Our aim is a band gap of 2.755 eV for HfTiSiSnO8 (I-4m2), within 0.010 eV. The setting to vary is the pressure, and each run is a PW91 calculation in SIESTA 5.4.2. The geometries used here come from an earlier relaxation with PBEsol. Runs can be done at 0, 4, 8, 12 and 16 GPa, but not at any setting in between or beyond.

A first calculation at 16 GPa yields 2.962 eV. The value from the first run, taken at one end of the settings, is too high. Settings on one side are all that is left to try. Next comes 12 GPa, giving 2.898 eV. A linear estimate from the last two runs points to about 3.1 GPa. We use 4 GPa, the nearest setting we can run, and obtain 2.755 eV. That is close enough to the target of 2.755 eV, so the search ends after three runs.